This search covers 13 crystals of space group C2/m. It seeks a mean nearest-neighbour distance of 1.644 Å (tolerance 0.050 Å) and calculates it with PBE in VASP 6.6.1 for one candidate at a time. The table gives the known mean atomic mass for every candidate.

| candidate | mean atomic mass (u) |
|---|---|
| As4TeSeO4 | 57.03 |
| Ga4Ni3 | 65.00 |
| Ti4TaAlGa4 | 67.83 |
| ZrHf2MoC4 | 74.02 |
| CoNi2Pd | 70.68 |
| Mg2PdPt | 87.53 |
| AlIn3N4 | 53.43 |
| MgGeC2N4 | 22.12 |
| Y3InN4 | 54.70 |
| TiNbAl6 | 37.83 |
| MnFeS2O8 | 25.24 |
| Na2In2S3 | 53.11 |
| Mg9ZnCd2O12 | 29.21 |

Earlier results show a pattern for crystals of space group C2/m. Those with a higher mean atomic mass mostly also have a larger mean nearest-neighbour distance, which guides the next pick.

The first candidate is TiNbAl6. Its mean nearest-neighbour distance comes out at 2.714 Å. Too high. Next comes MgGeC2N4, with a lower mean atomic mass of 22.12 u, giving 1.502 Å. A straight line through the last two results puts the target at a mean atomic mass of about 23.96 u. Of those left, MnFeS2O8 comes nearest (25.24 u) and gives 1.584 Å. Too low, so next is Mg9ZnCd2O12, with its higher mean atomic mass (29.21 u). It comes out at 2.135 Å. No match found. The expected mean atomic mass runs from 25.24 u to 29.21 u, based on the results so far and the search rule. No untried candidate lies in this interval. The nearest result was that of MnFeS2O8, at 1.584 Å.